## Finding the strain along [100] under uniaxial stress that gives CoNi2Si6 (I4/mmm) a prescribed mean nearest-neighbour distance

The mean nearest-neighbour distance of CoNi2Si6 (I4/mmm) is to be brought to 2.3203 Å, with a tolerance of 0.0004 Å, by varying the strain along [100] under uniaxial stress. All values are obtained from PBE calculations in VASP 6.6.1. Calculations can be carried out at the following settings only: -1, 0, +1 and +2 %.

The search is begun at 0 %, where 2.3252 Å is found. It is known that stretching a crystal usually moves its atoms apart. With the current value too high, the setting is therefore moved to −1 %, and 2.3202 Å is obtained. The required value, 2.3203 Å, is reproduced within the tolerance, and the search is concluded.